Task: find the pressure at which the density of HfPd5 (F-43m) reaches 12.267 g/cm³ within 0.030 g/cm³, using PBE calculations in VASP. Only the settings 0, 2.5, 5 and 10 GPa are available for runs.

Start at 10 GPa, which gives 12.581 g/cm³.

Value too high. Since pressure raises the density, next: 5 GPa, giving 12.280 g/cm³.

This is within the tolerance of the target, so the search ends.